Our task is to find a crystal. It should have a maximum zone-centre phonon frequency without LO shift of 178 cm⁻¹, within 20 cm⁻¹. The candidates are 13 crystals of space group R3m, and we calculate them one by one with PET-OMat-S+D3(BJ) in UPET 0.3.1. Each candidate has a known mean atomic mass. The following table lists them.

| candidate | mean atomic mass (u) |
|---|---|
| GaBiTe2Se | 122.57 |
| Mg2PI | 51.62 |
| AlIn4Sb3As2 | 100.14 |
| BiSb3Se6 | 104.81 |
| InBSbP | 69.59 |
| Y2ScAlN4 | 38.22 |
| InSbTe2S | 104.77 |
| Y2ScInN4 | 49.20 |
| Cd2AsCl | 83.80 |
| Y2ScGaN4 | 43.56 |
| Ga4In3P7 | 60.01 |
| Ga2TeSe | 86.50 |
| Bi2TeSeS | 131.32 |

Earlier work on crystals of space group R3m gives us a hint. If the mean atomic mass is higher, the maximum zone-centre phonon frequency without LO shift is mostly lower. We follow this hint when choosing. Our first choice is Y2ScGaN4. For it we obtain 612 cm⁻¹. The value lies above the target. The next candidate should have a higher mean atomic mass. GaBiTe2Se has 122.57 u, and it gives 167 cm⁻¹. This crystal fits. The search is over.